Search among 11 indium-doped crystals for a substitution energy of 0.5 eV, tolerance 0.1 eV. Each candidate run separately with r2SCAN in VASP.

Known from earlier runs: the change in volume per atom of each candidate. See the table.

```
candidate,crystal structure,defect,change in volume (%)
CdO,rock salt,"In-doped, cell of 32 atoms",0.472
BaCd11,I4_1/amd,"In-doped, cell of 24 atoms",0.823
MgZn2CdS4,P3m1,"In-doped, cell of 32 atoms",1.028
TiCd2SnO6,R3,"In-doped, cell of 40 atoms",0.088
PtS,P4_2/mmc,"In-doped, cell of 32 atoms",1.924
TiTaAl6,Cmmm,"In-doped, cell of 32 atoms",1.479
Li2CdAu,Heusler,"In-doped, cell of 32 atoms",0.602
SrSnB2O6,R-3,"In-doped, cell of 40 atoms",1.185
IrSn2,fluorite,"In-doped, cell of 24 atoms",0.072
NaLiGeTeO6,R3,"In-doped, cell of 40 atoms",3.132
HfGeSn2O8,Immm,"In-doped, cell of 24 atoms",1.410
```

Among indium-doped crystals, earlier results link a larger change in volume per atom to a higher substitution energy in most cases. The choice follows this. First calculation, In-doped Li2CdAu: -0.1 eV. This is below the target, so a crystal with a larger change in volume per atom is next: In-doped MgZn2CdS4, with 1.028 %. It gives 1.3 eV. From the last two results, a straight line points to a change in volume per atom of about 0.785 %. Ran In-doped BaCd11 (0.823 %): 0.2 eV. End of search. Going by the results and the rule used, the change in volume per atom we want is between 0.823 % and 1.028 %. No candidate left to try is in that window. Nearest so far: In-doped BaCd11 (0.2 eV).